**Crystals that contain cobalt screened by mean nearest-neighbour distance**

We search 13 crystals that contain cobalt for a crystal whose mean nearest-neighbour distance is 2.582 Å to within 0.004 Å. Each candidate is calculated separately with EAM, using LAMMPS.

The following table lists the candidates together with their known mean atomic mass.

| candidate | structure | mean atomic mass (u) |
|---|---|---|
| CoNiPt4 | P4/nmm | 149.66 |
| FeCo2Cu | P4/mmm | 59.31 |
| CoPt | Pmma | 127.01 |
| Co2Cu3Ag | Pm | 69.40 |
| Co2NiCu | I4/mmm | 60.03 |
| AlCoAg | P3m1 | 64.59 |
| Co3NiCu2 | Cm | 60.43 |
| Fe2Co5NiPt8 | I-42m | 126.61 |
| CoNi2Mo | F-43m | 68.07 |
| Fe3Co2Ni | P-3m1 | 57.35 |
| Co3Cu3Pt2 | P-4m2 | 94.70 |
| Al6Co | C2/m | 31.55 |
| CoCu2Pt | P4mm | 95.28 |

Among crystals that contain cobalt, a higher mean atomic mass has mostly gone with a larger mean nearest-neighbour distance in earlier results. This guides which candidate to try next.

Starting with CoNi2Mo, we obtain 2.534 Å. This is too low, so we move to a crystal with a higher mean atomic mass: CoCu2Pt, with 95.28 u. It gives 2.532 Å. With CoCu2Pt, the result moved the wrong way. The rule of thumb is only a rough guide, and the mean atomic mass is not all that matters. We carry on. Because the last result is too low, the next choice is Fe2Co5NiPt8, a crystal with a higher mean atomic mass (126.61 u). It gives 2.565 Å. A linear estimate from the last two results places the target near a mean atomic mass of 142.75 u. The nearest remaining candidate is CoNiPt4 (149.66 u), which yields 2.603 Å. From a straight line through the two most recent results, the target corresponds to a mean atomic mass of about 136.92 u. The closest remaining crystal is CoPt (127.01 u), with a result of 2.580 Å. That is within the tolerance, so the search ends with this crystal.